We want the biaxial strain in the (100) plane that brings the volume per atom of CeGa6Pd (P4/mmm) to 18.90 Å³, with a tolerance of 0.02 Å³. To find it, we run calculations with SevenNet-0 in SevenNet 0.13.0 at several settings. For this exercise, a calculation can be done at -3, -2, -1 and 0 %, but not in between or beyond these values.

Run one is at 0 % and yields 19.15 Å³.

With the result too high, we use a piece of physics: stretching a crystal usually gives it more volume. That puts the next setting at -1 %, and the calculation gives 19.03 Å³.

A straight line through the last two runs reaches the target at about -2.1 %. The nearest available setting is -2 %, and it gives 18.91 Å³.

This meets the target of 18.90 Å³ within the tolerance, which took three runs in all.